Which of the point defects in crystals that contain antimony has the wanted maximum gap near the Fermi level

Here the target is a maximum gap near the Fermi level of 1.68 eV, within 0.02 eV. There are 11 point defects in crystals that contain antimony to choose from. We work through them one at a time with PBE in Quantum ESPRESSO. The table shows the change in volume per atom for every candidate, taken from earlier calculations.

\begin{tabular}{lrrr}
\hline
candidate & crystal structure & defect & change in volume (\%) \\
\hline
Rb2Mg2BiSb & P4mm & Ag-doped, cell of 24 atoms & -0.82 \\
AlInSbP & R3m & S-doped, cell of 28 atoms & -1.13 \\
Al4Sb3P & P-43m & Te-doped, cell of 32 atoms & 0.26 \\
ScNiSb & half-Heusler & Ge-doped, cell of 24 atoms & -1.21 \\
CuSbS2 & Pnma & 12.5\% Zn & 0.68 \\
Al2SbAs & R3m & 25\% Si & -3.55 \\
Al5SbAs4 & R3m & S-doped, cell of 30 atoms & -0.24 \\
BaCdSbF & P4/nmm & 25\% Te & 1.32 \\
Cs2BiSbO4 & C2 & 12.5\% N & 1.76 \\
AlB2SbP2 & P3m1 & Si-doped, cell of 24 atoms & -3.54 \\
B2SbAs & P-4m2 & 10\% Ge & -0.01 \\
\hline
\end{tabular}

Earlier work on point defects in crystals that contain antimony helps here. In those crystals, the maximum gap near the Fermi level mostly rises as the change in volume per atom rises. So we pick candidates accordingly.

We begin with S-doped Al5SbAs4. It gives 0.25 eV. This is below the target. Next comes Cs2BiSbO4 with 12.5% N, whose change in volume per atom is larger: 1.76 %. It gives 1.68 eV. That is the crystal we wanted. It took two runs.